Task: among 14 crystals of space group I-4, locate one whose volume per atom lies within 0.8 Å³ of 12.1 Å³. Each candidate gets its own MS2 calculation in GPAW.

For guidance we list the known mean atomic mass of each candidate:

| candidate | mean atomic mass (u) |
|---|---|
| Al2CdTe4 | 96.68 |
| AlGaAg2Se4 | 78.54 |
| Al4SeC2S | 30.37 |
| AlGaCdTe4 | 102.79 |
| Ga4SeC2S | 51.74 |
| MgSO4 | 20.06 |
| Ga2CdTe4 | 108.89 |
| CdSO4 | 34.74 |
| BeSO4 | 17.51 |
| In4SeC2S | 74.29 |
| AlGaAg2Te4 | 102.86 |
| GeSnSe4 | 84.54 |
| AlGaAg2S4 | 55.09 |
| BAsO4 | 24.95 |

The choice follows a trend from earlier results: in crystals of space group I-4, the mean atomic mass and volume per atom mostly rise together, so a higher mean atomic mass points to a larger volume per atom.

We start with AlGaAg2Se4 and get 24.6 Å³. Since the value is too high, we try BAsO4, which has a lower mean atomic mass (24.95 u). Result: 11.4 Å³. That settles it. This crystal is the one sought, found after two runs.